The task is to find, among 8 indium vacancies in crystals that contain arsenic, one whose defect formation energy is 3.08 eV, within 0.03 eV. Candidates are calculated one after another with PBEsol in GPAW 26.7.0.

Earlier calculations give the following values of maximum shift of a host atom for the candidates:

| candidate | crystal structure | defect | max. shift of a host atom (Å) |
|---|---|---|---|
| GaInAs2 | P-4m2 | In vacancy, cell of 31 atoms | 0.408 |
| Ga3In2As5 | Imm2 | In vacancy, cell of 29 atoms | 0.498 |
| In4AsP3 | R3m | In vacancy (site 3 of 4), +1% biaxial strain in the (0001) plane, cell of 31 atoms | 0.516 |
| Ga3InAs4 | Amm2 | In vacancy, cell of 31 atoms | 0.492 |
| AlInAsP | Pmm2 | In vacancy, cell of 31 atoms | 0.554 |
| Al2InAsP2 | Imm2 | In vacancy, cell of 29 atoms | 0.621 |
| AlIn2As3 | I-4m2 | In vacancy, cell of 29 atoms | 0.504 |
| AlIn5As6 | P3m1 | In vacancy (site 4 of 5), cell of 35 atoms | 0.530 |

Among indium vacancies in crystals that contain arsenic, a larger maximum shift of a host atom has mostly gone with a higher defect formation energy in earlier results, and this guides which candidate we try.

Candidate one: the In vacancy in Ga3InAs4. Result: 2.80 eV.

Because the result is too low, the In vacancy in AlIn5As6 is calculated next. Its maximum shift of a host atom of 0.530 Å is larger, and it yields 3.09 eV.

This crystal meets the target, and the search ends after two runs.